Here the aim is to adjust the biaxial strain in the (001) plane until the in-plane stress of HfN (zinc blende) comes within 0.70 GPa of −3.55 GPa. Each run is a calculation with PBE in CP2K 2026.2. Only the settings -2.4, -1.2, +1.2 and +2.4 % are available for the calculations.

We begin at +1.2 % and obtain 3.59 GPa.

Our result is too high, and we use what is known to decide the next step. As more stretching needs more tensile stress, the appropriate setting is −1.2 %. With it we obtain −3.76 GPa. The value agrees with the target of −3.55 GPa within the tolerance, which concludes the search after two runs.